### Setting the volume per atom of Al2Ge4O11 (P-1) by adjusting the strain along [010] under uniaxial stress

The aim is to find the strain along [010] under uniaxial stress giving Al2Ge4O11 (P-1) a volume per atom of 13.887 Å³, accurate to 0.006 Å³. Each run is a PET-OMat-S+D3(BJ) calculation in UPET 0.3.1. Any answer must be taken from the settings that can actually be run, which are -1, -0.5, 0, +0.5 and +1 %.

The search begins with a run at 0 %, giving 13.950 Å³.
The value so far is too high. Since stretching a crystal usually gives it more volume, the next run moves to -1 %, which gives 13.890 Å³.
The result lies within the tolerance, which ends the search after two runs.